## Target minimum direct gap in sheets that contain selenium

Among 10 sheets that contain selenium, one with a minimum direct gap of 1.515 eV, within 0.030 eV, is sought. The minimum direct gap is obtained with PBE+D3(BJ) in VASP 6.6.1, one candidate per run. The following values of the mean nearest-neighbour distance come from earlier calculations on the candidates.

```
candidate                                  form  mean nearest-neighbour distance (Å)
GeSeS                              single layer                                 2.48
Sb2TeSe2                   parallel, Se over Te                                 2.90
HfSe2          turned 180°, Se over a deeper Se                                 2.67
ScBiTeSe2                  parallel, Te over Sc                                 2.83
PtSnSe3S                               2 layers                                 2.50
GaInTeSe                turned 180°, Te over In                                 2.65
Ga6Te3Se2S                         single layer                                 2.50
GaSe              turned 180°, Se over a hollow                                 2.46
ScBiSb2Te3Se3                          2 layers                                 2.82
Ta2GaBiSe8                         single layer                                 2.54
```

The candidates are sheets that contain selenium. For such sheets that contain selenium, earlier results link a larger mean nearest-neighbour distance with a smaller minimum direct gap in most cases. The choice relies on this link.

For the first candidate, ScBiSb2Te3Se3, the minimum direct gap comes out as 0.559 eV.

Since the value is below the target, a crystal with a smaller mean nearest-neighbour distance is chosen next. This is GaSe (2.46 Å), which gives 1.507 eV.

The result matches the target of 1.515 eV within the tolerance, so this crystal is the one sought.